The question is which of the 11 crystals that contain yttrium reaches an effective electron mass of 0.169 mₑ within 0.030 mₑ. Each candidate gets its own calculation with PBEsol in Quantum ESPRESSO. The candidates and their minimum direct gaps from earlier calculations are listed in the table.

| candidate | structure | minimum direct gap (eV) |
|---|---|---|
| Na3CaYSe4 | P-43m | 2.68 |
| YScGa4N6 | Cm | 2.74 |
| La2YScO6 | Amm2 | 3.62 |
| YAlO3 | cubic perovskite | 3.42 |
| CsKNaYCl6 | F-43m | 5.03 |
| YAl2Ga3N6 | P-4m2 | 1.74 |
| Y3AlO6 | R3 | 4.67 |
| Y2ScGaN4 | R-3m | 1.35 |
| Y2GaInN4 | R3m | 1.17 |
| YAl2In2N5 | I-4m2 | 1.02 |
| Cs3YBr6 | Fm-3m | 4.08 |

For crystals that contain yttrium, earlier results link minimum direct gap and effective electron mass. A larger minimum direct gap usually comes with a larger effective electron mass. The next candidate is chosen on this basis. First comes Cs3YBr6, with an effective electron mass of 0.388 mₑ. Since this exceeds the target, the search moves to a smaller minimum direct gap. YScGa4N6 has 2.74 eV and gives 0.465 mₑ. YScGa4N6 moved the result the wrong way despite its minimum direct gap. The minimum direct gap does not decide everything. The search continues. Since the value is too high, we try YAl2In2N5, whose minimum direct gap is smaller at 1.02 eV. The result is 0.167 mₑ. This crystal matches the target. The search ends after three runs.